Tuning the lattice parameter a of LiI (rock salt) by pressure

To find the pressure that brings the lattice parameter a of LiI (rock salt) to 5.853 Å (within 0.010 Å), a series of PET-OMat-S calculations was run in UPET. Only the following settings can be checked: 0, 1, 2, 3 and 4 GPa.

The first run, at 0 GPa, gives 6.017 Å. The value so far is too high. Since pressure usually shortens the lattice parameters, the next run moves to 1 GPa, which gives 5.924 Å. The next setting comes from a straight line through the last two runs, which hits the target at roughly 1.8 GPa. Nearest available is 2 GPa, with 5.850 Å. The result meets the target (5.853 Å) within tolerance. Search complete.